# Finding the biaxial strain in the (100) plane that gives TiO2 (P4_2/mnm) a target mean nearest-neighbour distance

Target: a mean nearest-neighbour distance of 1.942 Å for TiO2 (P4_2/mnm), within 0.002 Å. I vary the biaxial strain in the (100) plane and calculate with PBE, using CP2K 2026.2. The available settings are -2.4, -1.2, 0, +1.2 and +2.4 %, and nothing in between.

At 0 % the result is 1.961 Å. I need to correct a value that is too high. Given that stretching a crystal usually moves its atoms apart, the setting to try is −1.2 %. It yields 1.950 Å.

A linear estimate gives about −2.1 %. I take −2.4 %, the nearest setting, and get 1.941 Å. That is within the tolerance, so I stop here.

Below are all runs, in the order in which I ran them.

| strain (%) | mean nearest-neighbour distance (Å) |
|---|---|
| 0 | 1.961 |
| −1.2 | 1.950 |
| −2.4 | 1.941 |